### Maximum zone-centre phonon frequency without LO shift of TiS (NiAs type) as a function of biaxial strain in the (10-10) plane

This search uses HISS in the unnamed plane-wave code to find out at which biaxial strain in the (10-10) plane the maximum zone-centre phonon frequency without LO shift of TiS (NiAs type) comes to 362.4 cm⁻¹, within 1.0 cm⁻¹. Runs can be done only at -2.4, -1.6, -0.8 and 0 %, and at no other settings.

Run one is at 0 % and comes out at 355.8 cm⁻¹.

Run one used an extreme setting, and its value was too low. That leaves settings on one side only, and -0.8 % comes next, giving 362.9 cm⁻¹.

That is within tolerance of the target, so the search stops here after two runs.